At what biaxial strain in the (001) plane does the band gap of ZnS (zinc blende) come to 2.111 eV within 0.020 eV? I determined this with PBE calculations in FLEUR. The crystal structures were relaxed beforehand with PBEsol, not with the method used here. The available runs cover -2, -1, 0, +1 and +2 % and nothing in between.

At 0 % the result is 2.243 eV. Since the result is too high and one point gives no direction, I add a run at -1 %. It gives 2.249 eV. That moved away from the target. I switch to +2 %, on the other side, and get 2.078 eV. A straight line through the last two runs reaches the target at about +1.4 %. The nearest setting available is +1 %, which gives 2.158 eV. Neither +1 % nor +2 % gives a result within the tolerance, although these neighbouring settings bracket the target of 2.111 eV. +2 % is the closer of the two, with 2.078 eV. If the value changes linearly between them, the target lies at about +1.6 %.

Each run discussed in this entry appears in the following table, in the order it was made.

\begin{tabular}{lr}
\hline
strain (\%) & band gap (eV) \\
\hline
0 & 2.243 \\
-1 & 2.249 \\
2 & 2.078 \\
1 & 2.158 \\
\hline
\end{tabular}